Among 11 crystals of three elements, a crystal with a minimum direct gap of 4.0 eV, within 0.1 eV, was sought. Candidates were calculated one after another with PBEsol in ABINIT. Earlier calculations had provided the formation energy for every candidate. These values are given in the following table.

| candidate | formation energy (eV/atom) |
|---|---|
| Nb2PbO6 (P-31m) | -2.4200 |
| Sc3InO6 (R-3) | -3.1004 |
| Y5GaN6 (P-6m2) | -1.4425 |
| Ga2PbO4 (Ama2) | -1.6892 |
| LiNbO3 (C2/m) | -2.5877 |
| VGaO4 (P-42_1m) | -2.0824 |
| TiCoBi (half-Heusler) | -0.3405 |
| LiNbO3 (R3c) | -2.6365 |
| GaAl3N4 (Cm) | -1.2906 |
| Si2Ge3Sn (I-4m2) | 0.0579 |
| NbCu3Te4 (P-43m) | -0.2211 |

Among crystals of three elements, earlier results had shown that a higher formation energy was mostly accompanied by a smaller minimum direct gap. I used this to choose the next candidate. The first candidate was VGaO4, whose minimum direct gap came out as 0.9 eV. The value fell short of the target, and Sc3InO6, whose formation energy of -3.1004 eV/atom was lower, was calculated next. It gave 4.0 eV. This crystal met the target within the tolerance, which concluded the search after two runs.